### Finding the pressure at which TaNbO4 (Cmmm) has a desired density

Using CP2K with PBE, we searched for the pressure that brought the density of TaNbO4 (Cmmm) to 8.083 g/cm³, within a tolerance of 0.010 g/cm³. Only the settings 0, 3, 6 and 9 GPa were available for the calculations.

We started at 3 GPa and obtained 7.898 g/cm³.
Because pressure raises the density and the last result was too low, the search proceeded to 6 GPa. This run gave 7.992 g/cm³.
Drawing a straight line through the last two points gave an estimate of about 8.9 GPa. The nearest available setting was 9 GPa, which gave 8.084 g/cm³.
This met the target of 8.083 g/cm³ within the tolerance, completing the search after three runs.